What we want is the strain along [100] under uniaxial stress at which Cs2Sn2I3Br3 (Cmmm) has a volume per atom of 42.053 Å³, give or take 0.020 Å³. To find it, we run PBEsol calculations in the unnamed plane-wave code. Before guessing, remember that the setting can only be -1.5, -1, -0.5 and 0 %, because those are the runs we are able to do.

At 0 %, the first calculation comes out at 42.362 Å³. Here is the reasoning. The value is too high, and stretching a crystal usually gives it more volume. Following that, we pick -1 % and get 42.039 Å³. So we are within the tolerance of the target and can stop here.